## A target electron affinity among films that contain iodine

Using HSE06 in VASP 6.6.1, we calculate the electron affinity of 11 films that contain iodine one at a time until one comes to 1.27 eV, within 0.10 eV. The geometries used here come from an earlier relaxation with PBEsol. Earlier calculations give the following values of band gap for the candidates.

| candidate | crystal structure | film | band gap (eV) |
|---|---|---|---|
| CsI(001) | rock salt | 11.4 Å | 4.9 |
| Cs2PtI2Br4(110) | – | 8 Å, I at the surface | 1.7 |
| Cu5I2Cl3(110) | – | 9 Å, I at the surface | 2.0 |
| PtI2(010) | P2_1/c | 17.0 Å | 1.1 |
| Rb2KI3(001) | – | 10 Å, Rb at the surface | 4.9 |
| MgZnPI(11-20) | P3m1 | 4.3 Å | 3.1 |
| Cs2WI2Cl4(110) | – | 7 Å, I at the surface | 0.3 |
| In2IBr(110) | Amm2 | 9.8 Å | 1.8 |
| InI(001) | Cmcm | 11.7 Å | 2.0 |
| SrEuAsI(11-20) | R3m | 4.5 Å | 1.7 |
| Sr2IN(11-20) | R-3m | 7.9 Å | 1.6 |

For films that contain iodine, previous results suggest that the electron affinity is mostly smaller where the band gap is larger. The choice is guided by this.

The search begins with SrEuAsI(11-20), which gives 2.13 eV. To bring the value down, we pick Cu5I2Cl3(110), whose band gap of 2.0 eV is larger. This yields 3.42 eV. Here the rule of thumb fails, since Cu5I2Cl3(110) moves the result away from the target. We bear in mind that the band gap is not all that counts and continue. To bring the value down, we pick CsI(001), whose band gap of 4.9 eV is larger. This yields 1.25 eV. The search is therefore over: this crystal meets the requirement.